Search for the number of layers that brings the energy above the bulk of ZnSnSe2 (R3m) to 0.39 J/m², within 0.01 J/m², using PBE+D3(BJ) calculations in VASP. We are restricted to 1, 2, 3 and 4 layers. Any other setting cannot be run.

Starting at 4 layers gives 0.45 J/m². An end setting was used first and its value is too high. Only one side is left to search, and 3 layers comes next, with 0.43 J/m². Moving on in the same direction to 2 layers, since the last step fell short, gives 0.39 J/m². Inside the tolerance, so search finished. Total: three runs.